At which biaxial strain in its plane does the band gap of GeSnSeS (single layer) come to 1.12 eV? The tolerance is 0.02 eV. Runs are done with PW91 in PySCF 2.15.1. Structures come from an earlier relaxation with LDA. The available settings are 0, +1, +2 and +4 %. No others can be run.

Starting point: 0 %. Result: 0.91 eV. Run one was at an extreme setting. The value was below the target. Only one direction is left to search. +2 % was tried next. Result: 1.11 eV. This lies within the tolerance. The search ends.